Using PBEsol in VASP, I look for the biaxial strain in its plane at which the band gap of In2TeSe (single layer) equals 1.401 eV, within 0.007 eV. For this exercise, runs are possible at -1, 0, +1 and +2 % only.

I begin with 0 %, which yields 1.444 eV. The value is above the target. With a single run I cannot tell the direction, so I try +2 % next and get 1.356 eV. The linear estimate from the last two runs is about +1.0 %. I use +1 %, the nearest available setting, which gives 1.397 eV. The result lies within the tolerance, so I am done after three runs.

Here are all of these runs in one table, in the order I carried them out.

| strain (%) | band gap (eV) |
|---|---|
| 0 | 1.444 |
| 2 | 1.356 |
| 1 | 1.397 |